Among 12 crystals of space group Pmm2 that contain iridium, one with a maximum zone-centre phonon frequency without LO shift of 249.60 cm⁻¹ is sought, within 4.00 cm⁻¹. The maximum zone-centre phonon frequency without LO shift comes from MACE-MPA-0 runs in MACE 0.3.16, one candidate after the other.

Each candidate's bulk modulus is already known from earlier calculations, as listed below.

\begin{tabular}{lr}
\hline
candidate & bulk modulus (GPa) \\
\hline
AgIrW2 & 276 \\
FeNi2Ir & 232 \\
Al4Ni2PtIr & 194 \\
AgPt2IrMo4 & 270 \\
Ir5Re3 & 394 \\
TaPtIrW & 300 \\
PtIrWMo & 326 \\
NiIrSiGe & 147 \\
Cu3Ir & 176 \\
PtIrRuW & 348 \\
Ni3Ir & 242 \\
Co2AgIr & 149 \\
\hline
\end{tabular}

Earlier results for crystals of space group Pmm2 that contain iridium show that those with a higher bulk modulus mostly have a lower maximum zone-centre phonon frequency without LO shift. This guides the choice of candidate.

Starting with Al4Ni2PtIr gives 330.25 cm⁻¹. That is too high, so the next candidate has a higher bulk modulus: PtIrWMo, at 326 GPa. It gives 184.19 cm⁻¹. By a straight line through the two latest results, the target lies near a bulk modulus of 267 GPa. AgPt2IrMo4, at 270 GPa, is nearest and gives 215.75 cm⁻¹. Linear estimate: a bulk modulus of about 210 GPa. Nearest remaining candidate: FeNi2Ir, at 232 GPa. Result: 248.11 cm⁻¹. A match. Search finished after four runs.